For VPd3 (I4/mmm), the biaxial strain in the (001) plane was sought at which the calculated density equals 11.181 g/cm³ within 0.020 g/cm³. All runs used PBEsol in VASP 6.6.1. At -2.4, -1.2, 0, +1.2 and +2.4 %, and at no other setting, runs could be performed.

A value of 10.972 g/cm³ is obtained in the first run, at 0 %. It is known that stretching a crystal usually lowers its density. With the current value too low, -1.2 % is chosen next and yields 11.079 g/cm³. From a straight line through the two most recent results, the target should be met at roughly -2.3 %. At -2.4 %, the nearest available setting, the result is 11.185 g/cm³. The result meets the target of 11.181 g/cm³ within the tolerance, which ends the search.